### Searching point defects in crystals that contain silicon for a target substitution energy

Which of these 10 point defects in crystals that contain silicon reaches a substitution energy of 3.3 eV, to within 0.1 eV? To find out, we run HSE06 calculations in VASP, one crystal after another. From earlier calculations, the change in volume per atom of every candidate is already known:

```
candidate,crystal structure,defect,change in volume (%)
SiO2,rutile,"Pb-doped, cell of 48 atoms",4.454
SiC,R3m,"Sn-doped, cell of 40 atoms",2.397
Mg2Si2AsP3,C2,"Te-doped, cell of 64 atoms",0.584
Si2SnN4,Cc,"C-doped, cell of 28 atoms",1.086
SiS2,I-42d,"Ge-doped, cell of 48 atoms",0.551
Cu2HgSiTe4,I-42m,"Ge-doped, cell of 40 atoms",0.348
CdCuAgSiTe4,I-4,"Au-doped, cell of 40 atoms",-1.497
SrSiO3,cubic perovskite,"Ba-doped, cell of 40 atoms",1.294
BaSi2,P4_332,"Al-doped, cell of 48 atoms",0.612
Zn2Si2As3P,C2,"Te-doped, cell of 32 atoms",2.563
```

In earlier results for point defects in crystals that contain silicon, the substitution energy was mostly higher where the change in volume per atom was larger. We use that to pick the next candidate. To begin, we calculate Al-doped BaSi2 and obtain 0.3 eV. Below target. Going to a larger change in volume per atom, we calculate Sn-doped SiC (2.397 %) and get 3.3 eV. This is the crystal we were looking for, and the search ends here.